Among 17 crystals that contain titanium, I searched for the one whose density is 5.468 g/cm³, with a tolerance of 0.200 g/cm³. I calculated the density for each candidate in turn using rev-vdW-DF2 in CP2K 2026.2.

For every candidate the mean atomic mass was known beforehand, as shown in the table.

| candidate | mean atomic mass (u) |
|---|---|
| HfTiMo2Si4 (Pmm2) | 66 |
| La2Ti2O7 (Cmc2_1) | 44 |
| HfTiSi (P-62m) | 85 |
| TiTaCN (R3m) | 64 |
| TiH (P4_2/mmc) | 24 |
| TiNbVSi6 (P2) | 40 |
| TiSeS (C2/m) | 53 |
| TiCu2AgMo (I4mm) | 76 |
| Ti2Mo3 (C2/m) | 77 |
| Zr2Ti2NbN5 (C2/m) | 44 |
| TiCu (P4/nmm) | 56 |
| Ti3Ga (P6_3/mmc) | 53 |
| ZrTiS4 (P-6m2) | 45 |
| TiOs (CsCl type) | 119 |
| TiNbN2 (I4_1/amd) | 42 |
| Ti3WTe8 (Imm2) | 112 |
| TiVCN (R3m) | 31 |

I chose the next candidate based on earlier results for crystals that contain titanium, where a higher mean atomic mass usually comes with a higher density.

My first calculation was for Zr2Ti2NbN5, with a result of 6.740 g/cm³. Because the result was too high, I looked for a lower mean atomic mass and chose TiVCN at 31 u. I got 5.608 g/cm³. So this is the crystal I was searching for, and I stopped at this point.